## ZrC (rock salt): the share of Zr replaced by Ta that gives a chosen transverse speed of sound

This section asks which share of Zr replaced by Ta gives ZrC (rock salt) a transverse speed of sound of 5.144 km/s, within 0.040 km/s, and answers it with r2SCAN+D3(BJ)-ATM calculations in the unnamed code. Calculations can be done at 0, 25, 50 and 75 % and at no other setting.

The first run, at 75 %, gives 4.332 km/s.
A value that is too low at the outermost setting leaves a single direction open. The search therefore continues with 25 % and obtains 4.837 km/s.
The direction was right, but the step was too short. A run further on, at 0 %, gives 5.146 km/s.
This is within the tolerance, and the search ends.
Between the runs, an interpolation gives about 0.2 % as the setting for exactly 5.144 km/s.